Crystals that contain magnesium screened for a target mean nearest-neighbour distance

Which of 9 crystals that contain magnesium has a mean nearest-neighbour distance of 2.5831 Å, within 0.0300 Å? To answer this, the mean nearest-neighbour distance was calculated for one candidate at a time with PBE+D3 in VASP. Each candidate's mean atomic mass, known before the search, is shown below.

| candidate | mean atomic mass (u) |
|---|---|
| Mg3P2 (Pn-3m) | 26.97 |
| Mg3As2 (Pn-3m) | 44.55 |
| MgCu (P4mm) | 43.93 |
| Mg3P2 (P-3m1) | 26.97 |
| Mg3Sb2 (Pn-3m) | 63.29 |
| MgGeSeC (Pmm2) | 46.98 |
| Mg3Bi2 (P-3m1) | 98.17 |
| CaMgAsI (Pmm2) | 66.55 |
| MgZnO2 (Cmmm) | 30.42 |

In earlier results for crystals that contain magnesium, a higher mean atomic mass usually came with a larger mean nearest-neighbour distance. Candidates were selected with this in mind.

First in line is Mg3Sb2, yielding 2.8558 Å.

The value lies above the target. The search therefore moves to MgCu, whose mean atomic mass of 43.93 u is lower, and obtains 2.6155 Å.

As the value is above the target, Mg3P2 (Pn-3m) is chosen next for its lower mean atomic mass of 26.97 u, and it gives 2.5755 Å.

The search thus ends with this crystal, which meets the target within the tolerance.